Finding the biaxial strain in the (001) plane that gives In4Te3S (Cmmm) the wanted volume per atom

At which biaxial strain in the (001) plane does the volume per atom of In4Te3S (Cmmm) reach 31.90 Å³, within 0.05 Å³? We answer this with PBE calculations in VASP. Runs are only possible at the following settings: -0.8, 0, +0.8 and +1.6 %.

At 0 %, the starting point, the result is 32.25 Å³.
So far the value is too high. Since stretching a crystal usually gives it more volume, the next run moves to the side that this points to, with -0.8 %, and gives 31.90 Å³.
Since this lies within the tolerance, no further runs are needed.